At which biaxial strain in the (100) plane does the band gap of ZrTi2O6 (C2) reach 3.641 eV, within 0.008 eV? This is answered by calculations with LDA in CP2K 2026.2. Before these calculations, the crystal structures had been relaxed with PBEsol. We can perform runs at -1.5, -0.75, 0, +0.75 and +1.5 %, but at no other settings.

The first run, at +0.75 %, gives 3.588 eV. A second run at +1.5 % is needed, as the value is too low and one point alone cannot show which way to go. It yields 3.562 eV. A straight line through the last two runs reaches the target at about -0.78 %. The nearest available setting is -0.75 %, which gives 3.682 eV. The last two runs, joined by a straight line, point to roughly +0.02 %. The closest setting that can be used is 0 %, and it yields 3.636 eV. With this the target of 3.641 eV is met within the tolerance, and the search is complete.